At which biaxial strain in the (0001) plane does the maximum zone-centre phonon frequency without LO shift of In6As5P (P3m1) reach 324.67 cm⁻¹, within 0.80 cm⁻¹? I answer this with r2SCAN calculations in the unnamed plane-wave code. Available settings: -2.4, -1.2, 0, +1.2 and +2.4 %. Calculations at other settings are not possible.

Run one, at +1.2 %: 311.84 cm⁻¹. This is too low. A single run does not tell me the direction, so I add a run at +2.4 % and get 308.88 cm⁻¹. The last step went the wrong way, so I try 0 %, on the other side. It gives 315.78 cm⁻¹. A straight line through the last two runs reaches the target at about -3.1 %. The nearest available setting is -2.4 %, which gives 324.28 cm⁻¹. That is within the tolerance, so the search ends here.

Below are the runs described above, listed from first to last.

| strain (%) | max. phonon at Γ, no LO shift (cm⁻¹) |
|---|---|
| 1.2 | 311.84 |
| 2.4 | 308.88 |
| 0 | 315.78 |
| -2.4 | 324.28 |